Setting the volume per atom of AlGa2N3 (Cc) by varying the strain along [100] under uniaxial stress

We search for the strain along [100] under uniaxial stress that sets the volume per atom of AlGa2N3 (Cc) to 11.369 Å³ within 0.005 Å³. Each run uses PET-OMat-S in UPET 0.3.1. Calculations are available only at -1.5, -1, -0.5 and 0 %.

We start at -1 %. This gives 11.308 Å³. The result to date is too low. The next step follows from the fact that stretching a crystal usually gives it more volume. Setting 0 % gives 11.371 Å³. With this result inside the tolerance, the search stops. Between the runs, interpolation gives about -0.032 % for exactly 11.369 Å³.